Our aim was to locate the biaxial strain in the (001) plane at which Ti3NiSi4 (Pm) has a volume per atom of 14.032 Å³, allowing a deviation of 0.010 Å³, and we did this through a series of PET-MAD-S 1.6 calculations in UPET. The calculations could only be carried out at -1, 0, +1 and +2 %, so the answer has to be read from these settings.

Our starting point was −1 %, where the calculation gave 13.995 Å³.

Since stretching a crystal usually gives it more volume, and the value found so far was too low, the search shifted to 0 %, where the result was 14.065 Å³.

The search ended without a setting that meets the tolerance. The target of 14.032 Å³ lies between the results for the neighbouring settings −1 % and 0 %, but neither comes close enough, and the nearer of the two is 0 % with 14.065 Å³. A straight line between the two results reaches the target at about −0.5 %.